The aim was to find which of 10 crystals of three elements had an effective electron mass of 0.281 mₑ, within 0.010 mₑ. The effective electron mass was calculated for one candidate at a time with r2SCAN in VASP.

Values of minimum direct gap for all candidates were available from earlier calculations and are tabulated below.

```json
[
  {"candidate": "Zr3Si3N8", "structure": "P-6", "minimum direct gap (eV)": 2.6},
  {"candidate": "Sn2Sb2O7", "structure": "Fd-3m", "minimum direct gap (eV)": 2.7},
  {"candidate": "YGaO3", "structure": "Pnma", "minimum direct gap (eV)": 4.7},
  {"candidate": "Zn2TeSe", "structure": "Pm", "minimum direct gap (eV)": 1.5},
  {"candidate": "AlBiO3", "structure": "P6_3/mmc", "minimum direct gap (eV)": 2.0},
  {"candidate": "CaAl2C2", "structure": "P-3m1", "minimum direct gap (eV)": 2.2},
  {"candidate": "Ca2AuN", "structure": "R3m", "minimum direct gap (eV)": 1.0},
  {"candidate": "Ga5InN6", "structure": "P2/m", "minimum direct gap (eV)": 1.2},
  {"candidate": "Al2Hg3S6", "structure": "R3", "minimum direct gap (eV)": 1.5},
  {"candidate": "MgSiO3", "structure": "P2_1/c", "minimum direct gap (eV)": 5.6}
]
```

The choice of candidates followed a trend seen in earlier results for crystals of three elements: where the minimum direct gap was larger, the effective electron mass was mostly larger as well.

1. The first calculation, for MgSiO3, returned 0.436 mₑ.
2. Too high. A smaller minimum direct gap was sought, and Sn2Sb2O7, at 2.7 eV, gave 0.399 mₑ.
3. Above target, so the search moved to a smaller minimum direct gap: Ga5InN6 (1.2 eV) gave 0.221 mₑ.
4. Since the value fell short of the target, AlBiO3 was chosen for its larger minimum direct gap of 2.0 eV. Its result was 0.286 mₑ.

This was the crystal sought, and the search for 0.281 mₑ ended after four runs.